The question here is which biaxial strain in the (110) plane sets the refractive index at 589 nm of CdGeP2 (I-42d) to 4.308, within 0.020, and we answer it with PBEsol calculations in VASP. Calculations are possible at 0, +0.8, +1.6 and +2.4 % and at no intermediate or further settings.

The first run, at +2.4 %, gives 3.945.

A first result below the target at the outermost setting leaves only one direction open. The search therefore turns to +0.8 % and finds 4.207.

The last two runs, joined by a straight line, point to about +0.18 %. At 0 %, the nearest available setting, the result is 4.311.

The value falls within the tolerance, and the search concludes here.

All runs discussed above appear below, listed in the order in which they ran.

| strain (%) | refractive index at 589 nm |
|---|---|
| 2.4 | 3.945 |
| 0.8 | 4.207 |
| 0 | 4.311 |